This record addresses the following question: which of 9 crystals that contain arsenic has a mean nearest-neighbour distance of 2.465 Å, within 0.030 Å? The mean nearest-neighbour distance is calculated for one candidate at a time with PBEsol in VASP 6.6.1.

The mean atomic mass, known for all candidates, is given in the table below.

```
candidate    structure  mean atomic mass (u)
Nb4As3PO16          P1                 36.81
Co2As           P4/nmm                 64.26
Li2TaAsO6          R-3                 36.57
B2SbAs              Cm                 54.58
Cd3As2           Pn-3m                 97.41
Lu2AlAs3         P-6m2                100.28
Ga4As3            R-3m                 71.95
BaSrNiAsO6      P4/nmm                 45.46
CaSiAsP     I2_12_12_1                 43.51
```

Among crystals that contain arsenic, a higher mean atomic mass has mostly gone with a larger mean nearest-neighbour distance in earlier results, and the search uses this as a guide. Cd3As2 is taken first. Its mean nearest-neighbour distance comes out as 2.745 Å. As the result exceeds the target, the next candidate should have a lower mean atomic mass. Ga4As3, with 71.95 u, yields 2.606 Å. A straight line through the last two results puts the target at a mean atomic mass of about 46.12 u. Of the remaining candidates, BaSrNiAsO6 comes nearest (45.46 u) and gives 2.055 Å. A linear estimate from the last two results places the target near a mean atomic mass of 65.17 u. The closest remaining candidate is Co2As, at 64.26 u, which yields 2.264 Å. The search closes here without a result. According to the results collected and the rule used to guide the search, a crystal meeting the aim would have a mean atomic mass from 64.26 u to 71.95 u, and no untried candidate lies in this range. The closest approach, 2.606 Å, belongs to Ga4As3.